One at a time, candidates from 12 crystals that contain calcium are calculated with r2SCAN in VASP 6.6.1 until one shows a density of 4.19 g/cm³, within 0.20 g/cm³.

For all candidates, the mean atomic mass is known beforehand. It is listed below.

```
candidate              mean atomic mass (u)
SrCaSi4 (P2/c)                        40.01
Ca3Ga8 (Immm)                         61.64
Ca2Sc2As2C (P-6m2)                    47.42
CaMgSi (half-Heusler)                 30.82
CaSe4S (Cmcm)                         64.67
CaTl (CsCl type)                     122.23
CaZnO2 (P-6m2)                        34.36
CaMgHN (C2)                           19.85
CaHfN2 (R-3m)                         61.65
Ca2LiReO6 (Fm-3m)                     36.93
CaTe (NiAs type)                      83.84
Ba3Ca3InBiO2 (P-4m2)                  88.80
```

The choice of candidates rests on earlier results for crystals that contain calcium: in these, a higher mean atomic mass usually comes with a higher density.

1. For CaTl, the first candidate, the calculated density is 7.08 g/cm³.
2. To bring the value down, a crystal with a lower mean atomic mass is needed. CaTe, with 83.84 u, gives 4.23 g/cm³.

It is thus the crystal that was looked for.